## A target electron affinity among single layers

This entry looks for an electron affinity of 4.5 eV, to within 0.1 eV, among 8 single layers, calculating one candidate at a time with PBE+D3 in VASP.

Known mean nearest-neighbour distances of the candidates, taken from earlier calculations:

| candidate | mean nearest-neighbour distance (Å) |
|---|---|
| CuTe2Cl | 2.44 |
| Al2SeS | 2.39 |
| MgAl2S4 | 2.26 |
| CuTe2Br | 2.51 |
| Bi2Se3 | 2.91 |
| As2Se3 | 2.67 |
| ZnAl2S4 | 2.26 |
| CdF2 | 2.29 |

Within single layers, earlier results mostly pair a larger mean nearest-neighbour distance with a larger electron affinity. The selection follows this.

1. The search starts with CuTe2Cl, whose electron affinity comes out at 4.2 eV.
2. Too low. Next is CuTe2Br, which has a larger mean nearest-neighbour distance (2.51 Å), giving 4.2 eV.
3. With the value too low, As2Se3 comes next for its larger mean nearest-neighbour distance of 2.67 Å, and it gives 4.7 eV.

Search closed without a result. The target was 4.5 eV, and from the completed runs and the search rule the mean nearest-neighbour distance needed falls between 2.51 Å and 2.67 Å. For the candidates still untried, every mean nearest-neighbour distance lies outside that range. As2Se3's result of 4.7 eV came closest.